Among 10 crystals of space group C2/c, a crystal with a density of 3.43 g/cm³, within 0.20 g/cm³, is sought. Calculations with MACE-MPA-0 in MACE 0.3.16 are carried out for one candidate after another. Known values of the mean atomic mass for the candidates are given in the following table.

| candidate | mean atomic mass (u) |
|---|---|
| CsBiO2 | 93.5 |
| ZrHfTiN3 | 59.9 |
| NiPt3 | 161.0 |
| TiSiGe | 49.5 |
| FeCo3 | 58.2 |
| Li2TiO3 | 18.3 |
| SnO2 | 50.2 |
| CuAg2O3 | 54.5 |
| CdSi2SnO6 | 38.3 |
| Nb2O5 | 38.0 |

A trend known from earlier results for crystals of space group C2/c was used: a higher mean atomic mass mostly goes with a higher density.

The first candidate is CsBiO2, and its density comes out as 5.90 g/cm³. A crystal with a lower mean atomic mass is required, as the last value is too high. ZrHfTiN3, whose mean atomic mass is 59.9 u, yields 8.83 g/cm³. Contrary to the rule of thumb, ZrHfTiN3 lies further from the target. The mean atomic mass alone therefore does not decide the result, and the search goes on. With the result too high, Li2TiO3 is taken next, as its mean atomic mass of 18.3 u is lower. It gives 3.39 g/cm³. The target 3.43 g/cm³ is thereby met, so this crystal was taken as the one looked for.